Screening crystals of three elements for a crystal with a given longitudinal speed of sound

The question here is which of 16 crystals of three elements has a longitudinal speed of sound of 5.493 km/s, within 0.100 km/s. The longitudinal speed of sound is calculated with SevenNet-l3i5 in SevenNet, one candidate at a time.

The following table gives the known mean atomic mass for every candidate.

```json
[
  {"candidate": "YTaO4", "structure": "Cmmm", "mean atomic mass (u)": 56},
  {"candidate": "ZnCuO2", "structure": "P3m1", "mean atomic mass (u)": 40},
  {"candidate": "Co3Ni2Ag", "structure": "P-3m1", "mean atomic mass (u)": 67},
  {"candidate": "FeCoNi", "structure": "Imm2", "mean atomic mass (u)": 58},
  {"candidate": "Eu3Te2S", "structure": "P-3m1", "mean atomic mass (u)": 124},
  {"candidate": "MoTeBr", "structure": "F-43m", "mean atomic mass (u)": 101},
  {"candidate": "CaZn5O6", "structure": "P-4m2", "mean atomic mass (u)": 39},
  {"candidate": "ZrNbC", "structure": "R3m", "mean atomic mass (u)": 65},
  {"candidate": "TlAu7O4", "structure": "C2/m", "mean atomic mass (u)": 137},
  {"candidate": "Zn3CdO4", "structure": "Cm", "mean atomic mass (u)": 47},
  {"candidate": "Fe3Co2Pd5", "structure": "C2/m", "mean atomic mass (u)": 82},
  {"candidate": "NbVMo", "structure": "I4mm", "mean atomic mass (u)": 80},
  {"candidate": "MnFeNi2", "structure": "P-6m2", "mean atomic mass (u)": 57},
  {"candidate": "Y3TaO7", "structure": "Cmmm", "mean atomic mass (u)": 51},
  {"candidate": "Sc4AlN5", "structure": "I4/mmm", "mean atomic mass (u)": 28},
  {"candidate": "HfTiMo2", "structure": "P2/m", "mean atomic mass (u)": 105}
]
```

Earlier results help here. Among crystals of three elements, those whose mean atomic mass is higher mostly have a longitudinal speed of sound that is lower, and this guides the choice.

A first calculation for FeCoNi yields a longitudinal speed of sound of 5.931 km/s.

The result is too high. Following the rule of thumb, we pick Co3Ni2Ag, which has a higher mean atomic mass of 67 u, and obtain 5.397 km/s.

That settles the search: this crystal is the one that was looked for.